We look for the biaxial strain in the (110) plane at which the band gap of TeSe2 (P4_32_12) equals 0.513 eV, allowing a tolerance of 0.008 eV. The answer comes from calculations with PBE in GPAW. Keep in mind that runs exist only for -1, 0, +1 and +2 %, so the answer must be one of these settings.

The search starts at −1 %, and the value there is 0.431 eV. Run one used an extreme setting and fell short of the target. With only one direction left to try, 0 % came next and gave 0.513 eV. This is within the tolerance, so the search ends here.